### Finding the pressure that gives WMoSeS3 (P3m1) a chosen lattice parameter a

The aim is to set the pressure so that WMoSeS3 (P3m1) reaches a lattice parameter a of 3.159 Å, to within 0.002 Å. Calculations with PBE+D3(BJ) in GPAW 26.7.0 are used for this. Runs are only possible at 0, 1, 2 and 3 GPa.

Run one, at 0 GPa, returns 3.180 Å. The result so far is too high. Physics gives a guide here: pressure usually shortens the lattice parameters. Following it, we choose 2 GPa and obtain 3.162 Å. Right direction, too small a step. The next run is at 3 GPa, further on, and gives 3.153 Å. We stop here with no setting found. Between the neighbours 2 GPa and 3 GPa, the results straddle 3.159 Å. Neither is within the tolerance. 2 GPa is nearest, giving 3.162 Å. A straight line through both results hits the target at around 2.3 GPa.